## Screening crystals that contain lead by effective hole mass

Target: effective hole mass of 1.5 mₑ ± 0.1 mₑ among 11 crystals that contain lead. Candidates are calculated one by one with rVV10 in the unnamed plane-wave code. From earlier calculations, the band gap of each candidate is known:

```
candidate         band gap (eV)
ZnPbSe2 (P3m1)              0.5
LuPbAsI2 (P-6m2)            0.8
Pb4NClF4 (Cm)               1.8
SnPb5O6 (Pm)                0.8
HgPbS2 (P3m1)               0.5
Pb4Te2SeS (Pm)              0.5
ZnPbS2 (P-6m2)              0.3
Ge4PbTe4S (R3m)             0.7
SnPbO2 (Cmc2_1)             1.4
PbO (P6_3mc)                1.5
SnPbSeS (Pmn2_1)            0.4
```

Among crystals that contain lead, a larger band gap has mostly gone with a larger effective hole mass in earlier results. The search uses this to pick candidates.

Run 1, Ge4PbTe4S: 0.3 mₑ. Below target. Next is SnPbO2, with a larger band gap of 1.4 eV: 1.6 mₑ. The result is close enough to 1.5 mₑ, and the search ends with this crystal.